In this part we want to find the pressure at which the shortest interatomic distance of Be2C (Fm-3m) reaches 1.880 Å, within 0.002 Å. To answer this we ran calculations with PBE in the unnamed code. The runs were limited to -2, -1, 0, 0.9, 2.1, 4.5, 9, 15, 22.5 and 30 GPa, so no other settings were available to us.

We started at 15 GPa and got 1.833 Å.

Our current value is too low. From physics we expect that pressure usually brings the atoms closer together. Following that, we chose 2.1 GPa, and it gave 1.868 Å.

Following a straight line through the two latest points, the target should be at roughly −2.32 GPa. At −2 GPa, the closest setting available, we get 1.881 Å.

We stopped here, since this result is within the tolerance. In total the search took three runs.